# Search among crystals of space group R3m for a specified value of the elastic constant C33

Calculations with MACE-MPA-0+D3(BJ) in MACE are used to find, among 11 crystals of space group R3m, a crystal whose elastic constant C33 equals 146.53 GPa to within 5.00 GPa. Only one candidate is calculated at a time.

The formation energy of each candidate, known from earlier calculations, is listed in the following table.

```
candidate    formation energy (eV/atom)
InAgPt3O8                         −0.78
ScAgPt3O8                         −1.12
ZnCd4TeSe4                        −0.52
Al2SbAs                           −0.22
SbAsTe2Se                         −0.13
ZnSiN2                            −0.64
AlGaIn3As5                        −0.23
ZnSnSe2                           −0.42
Sb2Te2S                           −0.19
Zn2Cd2TeSe3                       −0.51
Ga4InP5                           −0.34
```

The choice of the next candidate was guided by earlier results for crystals of space group R3m, according to which the elastic constant C33 mostly falls as the formation energy rises.

1. Starting with ScAgPt3O8, a value of 173.13 GPa is obtained.
2. Since the value is too high, the search moves to a higher formation energy. For ZnSiN2, with −0.64 eV/atom, 400.97 GPa is obtained.
3. The rule of thumb is not followed by ZnSiN2, whose result moved away from the target. Factors other than the formation energy therefore play a role, and the search is continued. A crystal with a higher formation energy is required because the result lies above the target. SbAsTe2Se, with a formation energy of −0.13 eV/atom, is calculated next and gives 18.48 GPa.
4. From a linear estimate, a formation energy of about −0.30 eV/atom is expected to give the target. The calculation is therefore performed for Ga4InP5 (−0.34 eV/atom), the closest remaining candidate, giving 147.38 GPa.

As this value lies within the tolerance of the target, the search among the crystals was concluded with this candidate.